**Share of S replaced by Se and the distance to the site's neighbours of TiS (NiAs type)**

I wanted to know at which share of S replaced by Se the distance to the site's neighbours of TiS (NiAs type) reaches 2.5266 Å, within 0.0005 Å. I answered this with calculations using HSE06 in the unnamed plane-wave code. Calculations are possible at 0, 4.17, 6.25 and 12.5 % only, and at no other setting.

A first calculation at 12.5 % gives 2.5306 Å. My first run used a setting at one end of the range, and its value came out too high. That leaves only the settings on one side, so I ran 4.17 % next. It gives 2.5255 Å.

Drawing a straight line through the last two points puts the target at about 6.0 %. At 6.25 %, the closest available setting, the result is 2.5279 Å. No available setting meets the target. The results for the neighbouring settings 4.17 % and 6.25 % enclose 2.5266 Å, yet both fall outside the tolerance. I list 4.17 % as the closest, with 2.5255 Å, and linear interpolation between the two gives about 5.1 %.